Calculations with PBEsol (VASP) are used to find the biaxial strain in the (001) plane that brings the density of Sr3Ge2As4 (P2_1/c) to 4.807 g/cm³, within 0.010 g/cm³. Calculations are available only at the following settings: -2, -1, 0, +1 and +2 %.

The first run, at 0 %, gives 4.861 g/cm³.

The current value is too high. Since stretching a crystal usually lowers its density, the next run uses +1 % and gives 4.806 g/cm³.

This agrees with the target within the tolerance. The search ends after two runs.